Adjusting the biaxial strain in the (100) plane to reach a target density in Ta3NbN4O4 (Cm)

At which biaxial strain in the (100) plane does the density of Ta3NbN4O4 (Cm) come to 7.669 g/cm³, within 0.010 g/cm³? This is found out here by a series of calculations with PBE, carried out in SIESTA. Runs are restricted to a fixed set of settings, namely -3, -2, -1 and 0 %.

The search is started at 0 %, where 7.606 g/cm³ is obtained. The result obtained so far is too low. This can be corrected by using the fact that stretching a crystal usually lowers its density. On that basis -2 % is chosen, giving 7.744 g/cm³. By a linear estimate through the last two points, about -0.9 % would be needed. The run is therefore made at -1 %, the nearest available setting, and gives 7.675 g/cm³. The required accuracy has been reached, and the search is finished with three runs.